**Selecting a crystal from crystals of space group P6_3/mmc by its density**

Here 11 crystals of space group P6_3/mmc are screened for a density of 4.6 g/cm³, within 0.2 g/cm³. The density of each candidate is computed separately with rev-vdW-DF2 in Quantum ESPRESSO.

The table below gives the known mean atomic mass for every candidate.

```
candidate  mean atomic mass (u)
RuS2                         55
PbSe                        143
CrSe2                        70
TaC                          96
GaTe                         99
MoSe2                        85
GaSe                         74
ReTe2                       147
NbS2                         52
WSe2                        114
BSb                          66
```

Earlier results for crystals of space group P6_3/mmc point to a relation between mean atomic mass and density. A higher mean atomic mass mostly comes with a higher density. The search is guided by this relation.

The search starts with RuS2, which gives 5.2 g/cm³. Since the result lies above the target, a crystal with a lower mean atomic mass is taken next: NbS2, at 52 u, which gives 4.5 g/cm³. This crystal is therefore the one that was sought.